Goal: find the strain along [001] under uniaxial stress at which AlAs (zinc blende) has a band gap of 1.52 eV, within 0.01 eV. We use LDA calculations in CP2K. The data set covers 0, +1.5, +3 and +4.5 % and no other settings.

We start at +3 %. This gives 1.40 eV.

The result is below the target. A second run at +4.5 % shows the direction. It gives 1.35 eV.

Drawing a straight line through the last two results puts the target near −0.6 %. The closest setting we can use is 0 %. The result is 1.52 eV.

This is close enough to 1.52 eV. The search is complete.